Aim of this series: pick out, from 10 crystals that contain aluminium, a crystal with a band gap of 0.752 eV within 0.100 eV, calculating one candidate at a time with PBE in CP2K 2026.2. Geometry: relaxed with r2SCAN prior to the calculations recorded here. Candidates, with their mean atomic mass already known:

```
candidate      structure  mean atomic mass (u)
LuAlO3              R-3c                 49.99
AlGa2InSb4           R3m                 96.04
AlCu2Pt          Heusler                 87.29
Ti3AlC             Pm-3m                 36.52
Ga3AlAs4            Amm2                 66.98
Sc8Al2GaInN12        P-1                 31.93
AlIn2SbAs2          P3m1                 88.04
Al2CuIr           P4/mmm                 77.43
BaZrAl2O6          I-42m                 37.85
Sc2AlN3             C2/m                 26.49
```

Among crystals that contain aluminium, a higher mean atomic mass had mostly gone with a smaller band gap in earlier results. The search was steered by this.

The search began with LuAlO3. Result: 5.247 eV. The last result was above the target. Next was AlGa2InSb4, chosen for its higher mean atomic mass of 96.04 u, and it gave 0.000 eV. A straight line through the last two results put the target at a mean atomic mass of about 89.44 u. Of those left, AlIn2SbAs2 came nearest (88.04 u) and gave 0.000 eV. Below target, so the search went to Al2CuIr, whose mean atomic mass of 77.43 u is lower. Result: 0.000 eV. Since the value was too low, the next candidate needed a lower mean atomic mass. Ga3AlAs4, at 66.98 u, was run and gave 0.697 eV. The value fell within the tolerance, so the search ended with this crystal.